The question to be answered is which of 11 crystals that contain niobium has an entropy at 298 K of 28 J/(K·mol of atoms), within 1 J/(K·mol of atoms). The entropy at 298 K is calculated for one candidate at a time with PET-OMAD-S in UPET. Earlier calculations give the mean nearest-neighbour distance of the candidates, which is tabulated below.

\begin{tabular}{lr}
\hline
candidate & mean nearest-neighbour distance (Å) \\
\hline
Ta3Nb (P4/mmm) & 2.84 \\
NbN (WC type) & 2.22 \\
HfTaNbC3 (I4mm) & 2.22 \\
TaNbW2 (F-43m) & 2.78 \\
Nb2AsC (P6\_3/mmc) & 2.32 \\
TiNbN2 (P-6m2) & 2.14 \\
Zr3NbC4 (Pm-3m) & 2.30 \\
ZrNbC2 (P4/mmm) & 2.27 \\
TaNbAl6 (Cmmm) & 2.70 \\
NbVFe2Sb2 (P-4m2) & 2.51 \\
Li2TaNbO6 (R3) & 1.95 \\
\hline
\end{tabular}

The selection is guided by earlier results for crystals that contain niobium, in which a larger mean nearest-neighbour distance mostly accompanies a higher entropy at 298 K. A first calculation is made for HfTaNbC3, giving 21 J/(K·mol of atoms). A value below the target calls for a crystal with a larger mean nearest-neighbour distance. The choice falls on NbVFe2Sb2 (2.51 Å), which yields 29 J/(K·mol of atoms). This result is within the tolerance of the target, so the search among the crystals is complete.